The question here is which pressure brings the density of Si3Ge4Sn2C (P3m1) to 4.71 g/cm³, within 0.02 g/cm³. We answer it with GFN1-xTB calculations in tblite. The possible settings are 0, 2, 4 and 8 GPa. Runs at other values are not an option.

The first run, at 0 GPa, gives 4.65 g/cm³. Physics gives a clear hint here, since pressure raises the density. As the value so far is too low, the next step is 4 GPa, which yields 4.87 g/cm³. On a straight line through the last two points, the target sits at about 1.1 GPa. The closest setting available is 2 GPa, with a result of 4.75 g/cm³. The search ends without a match. Settings 0 GPa and 2 GPa sit next to each other and bracket the target of 4.71 g/cm³, but both results miss it by more than the tolerance. Of the two, 2 GPa comes closer, with 4.75 g/cm³. Drawing a straight line between them puts the target at roughly 1.2 GPa.